# Uniaxial stress of MgZnO2 (P3m1) and the strain along [0001] under uniaxial stress required for a given value

At what strain along [0001] under uniaxial stress does the uniaxial stress of MgZnO2 (P3m1) reach 1.15 GPa, within 0.20 GPa? Calculations with PBEsol in Quantum ESPRESSO are used to answer this. Results can be obtained at -2, -1, +1 and +2 % and at no other setting.

The search begins at +2 %, which gives 2.40 GPa. The search has so far produced a value that is too high. Because more stretching needs more tensile stress, it proceeds to +1 %, where the result is 1.18 GPa. That result lies within the tolerance, and the search is complete.